The aim is to find the strain along [001] under uniaxial stress that brings the mean nearest-neighbour distance of HfO2 (P4_2/nmc) to 2.0401 Å, within 0.0010 Å. This is done by a sequence of calculations with LDA in SIESTA 5.4.2. The settings open to calculation are restricted to 0, +1.5, +3 and +4.5 %.

The search is begun at +3 %, where 2.0376 Å is obtained. The result lies below the target, and one run does not indicate the direction of change. A second run is therefore made at +1.5 %, giving 2.0433 Å. The target of 2.0401 Å lies between the results for the neighbouring settings +1.5 % and +3 %, but neither result falls within the tolerance. The closest is obtained at +3 %, with 2.0376 Å. A linear interpolation between the two results reaches the target at about +2.3 %.